A target longitudinal speed of sound among crystals of the Cu3Au type

Here the search runs over 12 crystals of the Cu3Au type, seeking a longitudinal speed of sound of 6.180 km/s within 0.080 km/s. We compute one candidate at a time, with PET-OMAD-S in UPET 0.3.1.

For reference, the table below lists the volume per atom of every candidate, taken from earlier calculations.

```
candidate,volume per atom (Å³)
Ag3Pd,16.03
ScRh3,14.47
Ni3Ge,10.93
ZrIr3,15.20
CuAu3,15.63
LiPd3,13.87
TaZn3,14.45
VRh3,13.21
Al3Ag,16.34
TaRu3,14.28
TiZn3,14.31
TiRh3,13.69
```

Earlier results for crystals of the Cu3Au type show that those with a larger volume per atom mostly have a lower longitudinal speed of sound. This guides the choice of the next candidate. We calculate Ag3Pd first and obtain 4.076 km/s. The result lies below the target. We therefore move to VRh3, with a smaller volume per atom of 13.21 Å³, and obtain 6.536 km/s. The linear estimate from the last two results places the target near a volume per atom of 13.62 Å³. The closest remaining candidate is TiRh3, at 13.69 Å³, which yields 6.141 km/s. This is the crystal we were looking for, and the search ends here.